The question addressed here was at which biaxial strain in the (110) plane the volume per atom of Sr2ZrHfO6 (I4/m) would equal 13.890 Å³ to within 0.030 Å³. It was answered with PBE calculations in Quantum ESPRESSO. The grid of settings comprised -3, -2, -1 and 0 % only.

A first calculation was made at 0 % and gave 14.078 Å³. The run so far had given a value that was too high. The next setting, -1 %, was taken on the side indicated because stretching a crystal usually gives it more volume. It yielded 13.876 Å³. The value was within the tolerance, and the search was complete after two runs.